### Adjustment of strain along [1-100] under uniaxial stress to obtain a prescribed volume per atom for TaNbMo3 (R3m)

The target is a volume per atom of 16.728 Å³ for TaNbMo3 (R3m), with an accepted deviation of 0.009 Å³. The required strain along [1-100] under uniaxial stress is found from a series of PBE calculations in VASP 6.6.1. The available settings are limited to 0, +1.2, +2.4 and +3.6 %, and no runs are possible at other values.

The search is started at 0 %, where 16.663 Å³ is found.

So far the result is too low. It is known that stretching a crystal usually gives it more volume. The search is therefore moved to +1.2 %, and 16.724 Å³ is obtained. This is within the tolerance around the target of 16.728 Å³, and the search is ended after two runs.